Tuning the volume per atom of Sr2TaBiO6 (Pmm2) by varying the pressure

At which pressure does the volume per atom of Sr2TaBiO6 (Pmm2) reach 15.022 Å³, within 0.060 Å³? Answered by LDA calculations in SIESTA. Only 0, 2, 4 and 6 GPa are available as settings.

Start at 2 GPa, giving 15.672 Å³.

The value is too high. Since pressure lowers the volume per atom, the next setting is 6 GPa, which gives 14.991 Å³.

That meets the target of 15.022 Å³ within tolerance after two runs. Search complete.

An interpolation between runs puts exactly 15.022 Å³ at about 5.82 GPa.